I ask at which pressure the volume per atom of Sn3Te2Se (I4/mmm) reaches 30.46 Å³, within 0.10 Å³, and answer this with SevenNet-0 calculations in SevenNet. The settings available to me were 0, 1, 2, 3 and 4 GPa, and I have no results in between.

I begin at 0 GPa, where I find 31.34 Å³. At this point my result was too high. It is known that pressure lowers the volume per atom, so the next setting I chose was 1 GPa, and it yielded 30.52 Å³. This matches the target of 30.46 Å³ within the tolerance, so I stopped the search after two runs.